## Screening films with (110) faces by electron affinity

Among 11 films with (110) faces, one with an electron affinity of 4.677 eV is sought. The tolerance is 0.100 eV. Candidates are calculated one after the other with HSEsol in VASP. The geometries were not relaxed in these runs. They had been relaxed with PBEsol before.

Earlier calculations supply the band gap. The table gives it for every candidate.

```
candidate	crystal structure	film	band gap (eV)
GaAs(110)	zinc blende	12.1 Å	1.5
AgBr(110)	–	14 Å, Ag at the surface	1.9
HgTe(110)	zinc blende	9.2 Å	1.2
GaN(110)	–	8 Å, Ga at the surface	0.2
InTe(110)	C2/m	8.3 Å	0.9
InAs(110)	–	9 Å, As at the surface	1.5
LaTaO4(110)	C2/m	7.7 Å	5.7
MgSiAs2(110)	I-42d	8.4 Å	1.5
Hg2TeSe(110)	Pmc2_1	11.6 Å	0.9
NaI(110)	rock salt	6.8 Å	3.9
K4NiPtH4(110)	P4/mmm	8.5 Å	1.0
```

Earlier results cover films with (110) faces. In them, a smaller electron affinity usually accompanies a larger band gap. That trend guides which candidate comes next.

1. The first candidate is GaN(110). Its electron affinity comes out at 4.908 eV.
2. This lies above the target. The search moves to a larger band gap. The candidate is InTe(110) (0.9 eV), and it gives 4.730 eV.

That is the crystal looked for. No further candidates are needed.